Goal: find the strain along [0001] under uniaxial stress at which the uniaxial stress of TiSiC2 (P6_3mc) reaches 9.26 GPa, within 0.90 GPa. We run PET-OMat-S calculations in UPET. The only settings we can calculate are -3, -1.5, +1.5 and +3 %.

At +1.5 % the calculation returns 4.63 GPa.

The current value is too low. Because more stretching needs more tensile stress, the search continues with +3 % and gets 9.05 GPa. That is within the tolerance. The search takes two runs in total.